### Which pressure gives Hf4CN2 (Cmme) the wanted volume per atom

I want the pressure at which Hf4CN2 (Cmme) has a volume per atom of 13.11 Å³, to within 0.03 Å³. To find it, I run PBEsol calculations in VASP 6.6.1. The settings available to me are 0, 2.5, 5 and 10 GPa, and nothing in between.

The first run, at 5 GPa, gives 12.99 Å³. The result is too low. I know that pressure lowers the volume per atom, so the next setting is 2.5 GPa. It gives 13.12 Å³. I am now within the tolerance of the target and stop after two runs.